# Maximum zone-centre phonon frequency without LO shift of crystals that contain magnesium: search for a set value

Question: which of the 9 crystals that contain magnesium has a maximum zone-centre phonon frequency without LO shift of 269.27 cm⁻¹, within 20.00 cm⁻¹? The maximum zone-centre phonon frequency without LO shift is calculated with MACE-MPA-0 in MACE 0.3.16, one candidate at a time. The table lists the bulk modulus of each candidate as obtained in earlier calculations.

| candidate | bulk modulus (GPa) |
|---|---|
| MgO (zinc blende) | 113.6 |
| Mg6SnO7 (R-3m) | 140.4 |
| Mg2Zn2CdTe5 (Imm2) | 38.6 |
| Mg3Te2Se (Imm2) | 40.4 |
| MgS (wurtzite) | 54.7 |
| Mg3Cd5SeS7 (P3m1) | 50.4 |
| MgSc2ZrO6 (P2_1/c) | 152.3 |
| MgNb2O6 (C2/m) | 100.8 |
| Mg4As2Te (P4/mmm) | 46.1 |

Trend for crystals that contain magnesium from earlier results: higher bulk modulus, mostly higher maximum zone-centre phonon frequency without LO shift. The candidates are chosen accordingly.

For MgS, the first candidate, the maximum zone-centre phonon frequency without LO shift is 315.33 cm⁻¹. Above the target, so the choice moves to a lower bulk modulus. Mg4As2Te (46.1 GPa) gives 297.67 cm⁻¹. The result exceeds the target. Next: Mg3Te2Se, whose bulk modulus is lower (40.4 GPa). Result: 254.16 cm⁻¹. The result matches the target 269.27 cm⁻¹, so this is the crystal looked for. The search stops after three runs.